We calculate the mean nearest-neighbour distance of 10 crystals that contain ruthenium one by one with PBE in Quantum ESPRESSO until one reaches 2.08 Å within 0.02 Å. For all candidates, the mean atomic mass is known in advance, as the following table shows.

```
candidate   structure  mean atomic mass (u)
Al4CoNiRu2       R-3m                    53
Ru3Si           Fm-3m                    83
CoPtRu2Si8       R-3m                    57
RhRu3            R-3m                   102
TiRuO3            R-3                    39
CoRhRu2         P-6m2                    91
NbAlCoRu         P4mm                    70
Sr2ZrRuO6        C2/m                    46
RhRu2       CdI2 type                   102
CoRu2Mo         P-6m2                    89
```

Among crystals that contain ruthenium, a higher mean atomic mass mostly goes with a larger mean nearest-neighbour distance, according to earlier results. The search uses this to pick the next candidate.

For the first candidate, RhRu2, the calculation yields 2.66 Å. To bring the result down, we take a crystal with a lower mean atomic mass, namely Al4CoNiRu2 at 53 u. Its result is 2.53 Å. The result is too high. A lower mean atomic mass points to TiRuO3, with 39 u, and the calculation gives 2.00 Å. A straight line through the last two results crosses the target at a mean atomic mass near 41 u. We therefore calculate Sr2ZrRuO6, whose mean atomic mass of 46 u is closest, and get 2.12 Å. After four runs, the search ends without a match. The results so far and the rule that guides the search place the wanted crystal at a mean atomic mass between 39 u and 46 u, yet none of the untried candidates falls in this range. The closest result is that of Sr2ZrRuO6, at 2.12 Å.